## Setting the strain along [001] under uniaxial stress to obtain a given transverse strain for Cd6TeSe3S2 (Pm)

Calculations with Stillinger-Weber in LAMMPS locate the strain along [001] under uniaxial stress at which the transverse strain of Cd6TeSe3S2 (Pm) comes to −0.381 %, accepting a deviation of 0.040 %. We compute this quantity only at -1.6, -0.8, +0.8 and +1.6 %.

A first calculation at −0.8 % gives 0.183 %. The value so far is too high. Since a crystal that is stretched in one direction usually shrinks across it, the next run uses +0.8 %, which gives −0.186 %. A linear estimate from the last two runs puts the target near +1.65 %, so we run at +1.6 %, the closest available setting, and obtain −0.363 %. This run satisfies the tolerance and completes the search.

For reference, the table below gives each run in chronological order.

| strain (%) | transverse strain (%) |
|---|---|
| −0.8 | 0.183 |
| 0.8 | −0.186 |
| 1.6 | −0.363 |